The question is which strain along [100] under uniaxial stress brings the density of Sr3LaTaAl3O12 (Amm2) to 5.987 g/cm³, within 0.004 g/cm³. Calculations with MACE-MPA-0 in MACE answer it. Runs are possible only at -1.6, -0.8, 0, +0.8 and +1.6 %.

First setting: 0 %. Result: 6.008 g/cm³.

The value so far is too high. It is known that stretching a crystal usually lowers its density. This points to +0.8 %. The run there gave 5.988 g/cm³.

This meets the target of 5.987 g/cm³ within the tolerance. The search stops after two runs.